Target: a mean nearest-neighbour distance of 2.4627 Å for LiS (P6_3/mmc), within 0.0100 Å. The setting varied is share of S replaced by Se, and each run uses r2SCAN in VASP 6.6.1. The choice of setting is confined to 0, 25, 50, 75 and 100 %.

Starting at 0 % gives 2.3606 Å.

An extreme setting was tried first and gave too low a value. The remaining options all lie on one side, so 50 % comes next: 2.4625 Å.

This is within the tolerance, so the search ends.